The question is at which share of Pt replaced by Rh the volume per atom of Pt (fcc) reaches 14.265 Å³, within 0.080 Å³, and PBEsol calculations in VASP are used to find it. Keep in mind that the available settings are limited to 0, 25, 50, 75 and 100 %.

Starting at 100 %, the calculation yields 13.494 Å³. The first run used the setting at the very end of the range, and its result was too low, so the search continued with the settings on the only side left, beginning with 50 %. It gave 14.243 Å³. This is close enough to the target of 14.265 Å³, and the search ends after two runs.